I used PBE in VASP to find which of 9 films that contain silicon reaches a minimum direct gap of 2.625 eV. The tolerance was 0.100 eV, and each run covered one candidate.

Here is the mean nearest-neighbour distance of each candidate, taken from earlier calculations.

| candidate | crystal structure | film | mean nearest-neighbour distance (Å) |
|---|---|---|---|
| MgSiO3(001) | C2/m | 22.2 Å | 1.708 |
| TiSiO4(100) | Cmmm | 9.5 Å | 1.791 |
| SrCaSi(001) | Pnma | 9.1 Å | 3.038 |
| Si2CN4(100) | Aea2 | 11.1 Å | 1.487 |
| ZnSiP2(11-20) | P3m1 | 3.8 Å | 2.200 |
| ZrSiO4(110) | I4_1/amd | 9.4 Å | 1.730 |
| SnSiO4(100) | P2_1 | 13.9 Å | 1.694 |
| Lu2Si2O7(110) | C2/m | 10.6 Å | 1.737 |
| SiPbC2(11-20) | P6_3mc | 3.4 Å | 1.876 |

I went by a trend seen in earlier results for films that contain silicon. Those with a larger mean nearest-neighbour distance mostly have a smaller minimum direct gap.

1. I started with SiPbC2(11-20), which gives 0.661 eV.
2. This falls short. Si2CN4(100) has a smaller mean nearest-neighbour distance, 1.487 Å, so I tried it next. It gives 3.768 eV.
3. The last two results, on a straight line, reach the target at a mean nearest-neighbour distance near 1.630 Å. Among the candidates left, SnSiO4(100) is nearest with 1.694 Å. It comes out at 2.536 eV.

That settles it, after three runs in total.